It was to be determined at which strain along [100] under uniaxial stress the band gap of Al4SbAsP2 (Pmm2) comes to 1.981 eV within 0.009 eV. Calculations were performed with GPAW at the PBE0@PBE level. Prior to these calculations, the structures were relaxed with PBE. Runs are available at 0, +0.5, +1 and +1.5 % only.

Initially, 0 % was used, and 1.809 eV was obtained. A value below the target was obtained in the first run, which used a setting at one end of the range. The search is therefore continued on the one remaining side, with +0.5 %. The result is 1.868 eV. Drawing a straight line through the last two points yields about +1.46 % for the target. The next run was therefore performed at +1.5 %, giving 1.981 eV. The tolerance is met, and the search is concluded with three runs in total.